Which of 13 crystals of space group Immm has a density of 6.98 g/cm³ within 0.10 g/cm³? To answer this, the density was calculated candidate by candidate using SevenNet-l3i5 in SevenNet. The candidates and their known values of mean atomic mass are given in the table below.

| candidate | mean atomic mass (u) |
|---|---|
| Sr2PdSe3 | 86.4 |
| Zr2Hf3N5 | 78.8 |
| ZrHf2Si4SnO16 | 39.0 |
| Hf2SiGeO8 | 48.8 |
| Li2PdO2 | 30.5 |
| Zr2SN2 | 48.5 |
| Ti2SiGeO8 | 27.0 |
| BiSbTe3 | 142.7 |
| Pb3TeSe2 | 151.2 |
| CaHf4Zn2SnO12 | 59.8 |
| ZrTi4N5 | 35.3 |
| LaSc2S3 | 54.2 |
| Ti2NbCN2 | 38.1 |

Within crystals of space group Immm, earlier results link a higher mean atomic mass to a higher density in most cases. The candidates were chosen on this basis.

The first candidate is ZrHf2Si4SnO16, with a density of 6.23 g/cm³.

The value lies below the target. LaSc2S3, whose mean atomic mass is higher at 54.2 u, was calculated next and gives 4.43 g/cm³.

Contrary to the expected trend, the result for LaSc2S3 is further from the target. The mean atomic mass is therefore not all that counts. Further candidates were calculated. To raise the result, a candidate with a higher mean atomic mass was selected: Sr2PdSe3, with 86.4 u. It gives 5.14 g/cm³.

The result is too low. The next candidate, BiSbTe3, has a higher mean atomic mass (142.7 u) and gives 7.04 g/cm³.

This crystal is the one sought, and the search ends after four runs.